# Finding the biaxial strain in the (001) plane that gives HgCl2 (Pnma) a chosen strain normal to the plane

In this part I wanted to find out at which biaxial strain in the (001) plane the strain normal to the plane of HgCl2 (Pnma) reaches −1.290 %, within 0.100 %. To answer this I ran calculations with vdW-DF2 in VASP 6.6.1. My calculations are limited to the settings -1, -0.5, +0.5 and +1 %.

For a starting point I chose −1 %. This gave 1.613 %. The value so far was too high. Since a crystal that is stretched in a plane usually gets thinner across it, I moved to +0.5 %, which gave −0.644 %. I drew a straight line through my last two results, which crosses the target near +0.93 %. The nearest setting available was +1 %, giving −1.236 %. Because this result is within the tolerance of the target, I did not need any further runs.